Biaxial strain in the (100) plane as a control on the mean nearest-neighbour distance of TiTaSi4 (P2_1/m)

For TiTaSi4 (P2_1/m), the question is which biaxial strain in the (100) plane yields a mean nearest-neighbour distance of 2.4939 Å within 0.0020 Å. Calculations with r2SCAN, carried out in VASP, provide the answer. It should be kept in mind that the calculations were restricted to -0.5, 0, +0.5 and +1 %.

The search opens with a run at 0 %, which gives 2.4975 Å. The current value is too high, and the physics offers a clear guide here: stretching a crystal usually moves its atoms apart. Following this, the search turns to -0.5 %, where the value is 2.4884 Å. The search ends without a suitable setting. The target, 2.4939 Å, falls between the results for -0.5 % and 0 %, two adjacent settings, and neither lies within the tolerance. The nearer result is that of 0 %, at 2.4975 Å. Interpolating linearly between them suggests the target would be reached near -0.20 %.